Among 11 crystals that contain zinc, we look for one with a band gap of 1.508 eV, within 0.200 eV. We calculate candidates one by one with HSE06@PBE in GPAW. The calculations start from crystal structures that r2SCAN has already relaxed. The table lists the mean atomic mass of each candidate, which we already know.

```
candidate,mean atomic mass (u)
Mg2Zn2SiGeO8 (Cm),29.1
MgZn2Cd3O6 (P31m),49.0
ZnPbS2 (P3m1),84.2
KZnF3 (cubic perovskite),32.3
Sr2ZnP2 (I4/mmm),60.5
ZnCd3Se4 (Pc),89.8
ZnO (P6_3mc),40.7
MgZnO2 (Pmm2),30.4
ZnBe2Cl6 (C222),32.9
CsZnAs3O6 (R3),47.2
Zn2HgTe3 (P3m1),119.0
```

Earlier results on crystals that contain zinc point to a trend: where the mean atomic mass is higher, the band gap is mostly smaller. This trend guides the choice.

The first candidate is ZnBe2Cl6. It gives 6.291 eV. Since the value lies above the target, we move to a higher mean atomic mass and take ZnCd3Se4, at 89.8 u. It yields 1.510 eV. This crystal meets the requirement, and we end the search.